Finding the thickness of a film with (10-10) faces that gives Al2In (CdI2 type) a chosen mean nearest-neighbour distance

The question here is at which thickness of a film with (10-10) faces the mean nearest-neighbour distance of Al2In (CdI2 type) reaches 2.7969 Å, to within 0.0030 Å. We answer it with PBE calculations in GPAW. The calculations can only be run at the following settings: 8, 10.6, 13.3 and 15.9 Å.

A first run at 13.3 Å returns 2.8593 Å. That is higher than we want. One run alone does not show which way the setting should change, so a second run follows at 8 Å, giving 2.7975 Å. This result meets the target within the tolerance, so we stopped the search at this point.